Search over pressure for a target minimum direct gap in SiO2 (P3_221)

Calculations with rVV10 in Quantum ESPRESSO 7.5 were run to find the pressure that brings the minimum direct gap of SiO2 (P3_221) to 6.377 eV, within 0.030 eV. The crystal structures were relaxed with r2SCAN before these calculations. Calculations can only be run at 0, 4, 8 and 12 GPa.

The search begins at 0 GPa, which gives 5.922 eV. A value that is too low, from a first run at an extreme setting, leaves settings on one side only. Next in line was 4 GPa, which gave 6.176 eV. From a linear estimate through the last two runs, the target lies at about 7.2 GPa. The closest setting, 8 GPa, gives 6.361 eV. That is close enough to 6.377 eV, so the search stops after three runs.